Which of 10 crystals that contain aluminium has a formation energy of -0.40 eV/atom, within 0.02 eV/atom? We calculate the formation energy one candidate at a time with r2SCAN in VASP.

Earlier calculations give the mean nearest-neighbour distance of each candidate, listed below.

| candidate | structure | mean nearest-neighbour distance (Å) |
|---|---|---|
| LaLuScAlO6 | R3 | 2.03 |
| Nb3Al8 | C2/m | 2.71 |
| Al3Rh | P-6m2 | 2.61 |
| AlGa3P3N | Pmm2 | 2.21 |
| AlPd3 | Cu3Au type | 2.74 |
| Sc3Al3Ga2P8 | Cmm2 | 2.41 |
| AlIn4As3P2 | Cm | 2.52 |
| Al2GeSe | I-42d | 2.46 |
| AlOs3 | Fm-3m | 2.64 |
| Al2GaAs3 | P3m1 | 2.46 |

Among crystals that contain aluminium, a larger mean nearest-neighbour distance has mostly gone with a higher formation energy in earlier results. We use this to pick candidates.

The first candidate is AlIn4As3P2, with a formation energy of -0.43 eV/atom.

Since the value falls short, we try Al3Rh, whose mean nearest-neighbour distance is larger at 2.61 Å. It gives -0.41 eV/atom.

This crystal fits the search, and no further candidates need to be checked.